**Finding the biaxial strain in the (0001) plane that gives AlInO3 (R3c) a chosen volume per atom**

We want the volume per atom of AlInO3 (R3c) to come to 10.772 Å³, within 0.030 Å³, and ask which biaxial strain in the (0001) plane achieves this. The answer comes from SevenNet-l3i5 calculations in SevenNet. Only the settings 0, +1.5, +3 and +4.5 % are open to calculation, and no values in between can be tried.

The search opens with a run at 0 %, which gives 10.560 Å³. So far the value is too low. Physics gives a clear hint here: stretching a crystal usually gives it more volume. Following that hint, we move to +3 % and obtain 10.987 Å³.

A straight line through the last two runs reaches the target at about +1.5 %. The nearest setting available is +1.5 %, which gives 10.771 Å³. This result lies within the tolerance, which completes the search.